Determination of the biaxial strain in the (100) plane at which TaNbSb2O10 (Pm) attains a target mean nearest-neighbour distance

For TaNbSb2O10 (Pm), the biaxial strain in the (100) plane giving a mean nearest-neighbour distance of 1.936 Å, with a tolerance of 0.002 Å, was searched for. The calculations were carried out at the PBEsol level using VASP 6.6.1. Runs are available at -1.5, -0.75, 0, +0.75 and +1.5 % only.

Initially, 0 % was used, and 1.918 Å was obtained. So far the result is too low. It is known that stretching a crystal usually moves its atoms apart. Accordingly, +0.75 % is chosen as the next setting, and 1.927 Å is obtained. A linear estimate from the two most recent runs gives about +1.50 %. Since +1.5 % is the nearest available setting, it was used. The result was 1.936 Å. The target of 1.936 Å is thus met within the tolerance, and the search is ended after three runs.